The question was at which pressure the density of Sn (diamond) reaches 6.23 g/cm³, to within 0.03 g/cm³. I've tried to answer it with GFN1-xTB calculations in tblite 0.8.0. I should mention that I'm limited to 0, 2, 4 and 6 GPa, and runs at any other setting aren't possible.

Starting at 0 GPa, I obtained 5.73 g/cm³. Because pressure raises the density, a value that is too low tells you which side of the range to search. I therefore went to 2 GPa and got 5.91 g/cm³. A linear estimate from the last two points puts the target at roughly 5.6 GPa, so the next run was at 6 GPa, the closest available setting, giving 6.24 g/cm³. That falls within the tolerance, so no further runs were needed.

All the runs are set out below in chronological order.

| pressure (GPa) | density (g/cm³) |
|---|---|
| 0 | 5.73 |
| 2 | 5.91 |
| 6 | 6.24 |